# How the minimum direct gap of LaAgO2 (R-3m) depends on pressure: status of the search

My target is a minimum direct gap of 2.845 eV for LaAgO2 (R-3m), with a tolerance of 0.006 eV. I vary the pressure and calculate each setting with LDA in CP2K. I can only run calculations at the following settings: 0, 2.5, 5 and 10 GPa.

At 0 GPa I get 2.904 eV.

Since the first value, taken at one end of the available settings, was too high, the remaining candidates all lie on a single side. Next comes 2.5 GPa, and it gives 2.874 eV.

Fitting a line to the last two runs puts the target at about 4.9 GPa, so I went to 5 GPa as the nearest setting. It gives 2.845 eV.

Since this is within the tolerance, no further runs were needed.